**Screening crystals that contain tin for a target band gap**

The aim is to find, among 15 crystals that contain tin, a crystal whose band gap is 0.84 eV to within 0.09 eV. Candidates are calculated one after another using optB86b-vdW in VASP 6.6.1. Prior to these calculations, all structures were relaxed using PBEsol. Known values of mean atomic mass for the candidates are listed in the following table.

| candidate | structure | mean atomic mass (u) |
|---|---|---|
| TiMo2SnSe8 | C2/m | 82.52 |
| Si2GeSn3 | I-4m2 | 80.82 |
| GeSnSeS3 | P1 | 61.08 |
| SrSnO3 | Imma | 50.87 |
| Si4Ge6SnPb | Pmm2 | 72.84 |
| MgSnP2 | I-42d | 51.24 |
| Si2Ge2Sn | Cm | 64.03 |
| Ba2GeSnO6 | P4/mmm | 56.20 |
| NiAg2Sn | P4/nmm | 98.29 |
| Cu3Au3Sn2 | P-6m2 | 127.37 |
| CdSnTe2 | R-3m | 121.58 |
| SnC | P6_3mc | 65.36 |
| Cu2HgSnS4 | I-4 | 71.83 |
| SnC2O6 | C222 | 26.53 |
| Si2SnO6 | C222 | 30.10 |

Earlier results for crystals that contain tin show that those with a higher mean atomic mass mostly have a smaller band gap. This relation guides the choice of the next candidate. The first result, for SnC2O6, is 2.37 eV. The result is too high, so a crystal with a higher mean atomic mass is taken next: SnC, with a mean atomic mass of 65.36 u. It gives 0.90 eV. Since the value is sufficiently close to the target of 0.84 eV, this is the crystal that was being looked for. The search required two runs.